Which of 13 crystals with the rock-salt structure has a lattice parameter a of 5.837 Å, within 0.040 Å? We calculate the lattice parameter a one candidate at a time with PET-MAD-S 1.6 in UPET.

The mean atomic mass of each candidate is known beforehand and is shown below.

| candidate | mean atomic mass (u) |
|---|---|
| KCl | 37 |
| AlP | 29 |
| GaBi | 139 |
| InF | 67 |
| GeAs | 74 |
| AlSb | 74 |
| SbSe | 100 |
| GaTe | 99 |
| AlN | 20 |
| KF | 29 |
| AlAs | 51 |
| LiBr | 43 |
| GaS | 51 |

For crystals with the rock-salt structure, earlier calculations suggest that the mean atomic mass and the lattice parameter a tend to rise together: a higher mean atomic mass mostly means a larger lattice parameter a. That guides which candidate to try.

We start with InF, which gives a lattice parameter a of 5.491 Å.

Below the target. GaTe has a higher mean atomic mass, 99 u, and gives 5.861 Å.

That matches the target of 5.837 Å, and the search ends after two runs.